The aim is to find, among 10 crystals of space group I-4m2, a crystal with a formation energy of -0.4292 eV/atom within 0.0200 eV/atom. Candidates are calculated one after another with r2SCAN in VASP.

The table lists the volume per atom of each candidate, taken from earlier calculations.

| candidate | volume per atom (Å³) |
|---|---|
| ZrNiRuSi2 | 14.465 |
| TiMoC | 12.947 |
| Sc3Ga5N8 | 12.598 |
| AlIn4As5 | 27.253 |
| In5SbAs4 | 29.789 |
| HfCoNiSi2 | 13.158 |
| MgHg2Te3 | 34.925 |
| AlIn2Sb2P | 29.966 |
| GaInAsP | 24.242 |
| AlIn4P5 | 24.569 |

Earlier results indicate that, for crystals of space group I-4m2, the formation energy is mostly higher where the volume per atom is larger. The choice of candidates follows this pattern. We start with TiMoC, which gives -0.4694 eV/atom. This is too low, so a crystal with a larger volume per atom is tried next: ZrNiRuSi2, whose volume per atom is 14.465 Å³. It gives -0.8262 eV/atom. The rule of thumb did not hold for ZrNiRuSi2, whose result lies further from the target. The volume per atom alone does not decide the outcome, and the search continues. To bring the value up, the search moves to a larger volume per atom. With 29.789 Å³, In5SbAs4 is chosen, and it gives -0.3484 eV/atom. A linear estimate from the last two results places the target near a volume per atom of 27.198 Å³. The closest remaining candidate is AlIn4As5 (27.253 Å³), which yields -0.4290 eV/atom. This crystal is the one that was looked for, and the search ends here.